Finding the biaxial strain in the (001) plane that gives Cu2HgSiTe4 (I-42m) a chosen density

This section asks what biaxial strain in the (001) plane brings the density of Cu2HgSiTe4 (I-42m) to 6.690 g/cm³. A tolerance of 0.010 g/cm³ applies, and the calculations use PBEsol in VASP 6.6.1. Runs can be carried out at -3.6, -2.4, -1.2 and 0 %, and at no other setting.

The initial run is made at 0 % and gives 6.568 g/cm³. So far the value is too low. The relevant fact is that stretching a crystal usually lowers its density. Accordingly, -2.4 % is tried next. Its result is 6.691 g/cm³. The target of 6.690 g/cm³ is thus met within the tolerance. The search ends after two runs.